Finding the shear strain between [110] and [001] that gives CdSiAs2 (I-42d) a chosen band gap

Using PBEsol+D3 in GPAW 26.7.0, we search for the shear strain between [110] and [001] at which the band gap of CdSiAs2 (I-42d) comes to 0.60 eV, allowing a deviation of 0.01 eV. The calculations cover only the settings 0, +1.5, +3 and +4.5 %.

The search opens with a run at 0 %. It yields 0.76 eV. With the first run at the outermost setting and its value too high, all remaining settings lie on a single side. The calculation therefore continues with +1.5 %, which yields 0.73 eV. We continue in the same direction, since the last step does not go far enough, and run at +3 %. This gives 0.68 eV. A straight line through the two latest runs meets the target near +5.4 %. The closest setting on offer is +4.5 %. It returns 0.60 eV. The result is close enough to the target of 0.60 eV, so no further run is needed.